Tuning the density of GaInCu2O4 (P-3m1) by biaxial strain in the (0001) plane

At which biaxial strain in the (0001) plane does the density of GaInCu2O4 (P-3m1) come to 5.852 g/cm³? The tolerance is 0.020 g/cm³. Runs are done with PBE in VASP. The available settings are -2.4, -1.2, 0, +1.2 and +2.4 %. No others can be run.

At −2.4 %, the first calculation gives 6.283 g/cm³. The result is too high. From physics, stretching a crystal usually lowers its density. That points to −1.2 % as the next setting. −1.2 % gives 6.169 g/cm³. The last two points on a straight line give about +2.1 % for the target. The run goes to +2.4 %, the nearest option, and gives 5.850 g/cm³. The target was 5.852 g/cm³. This result is within the tolerance. No further runs are needed.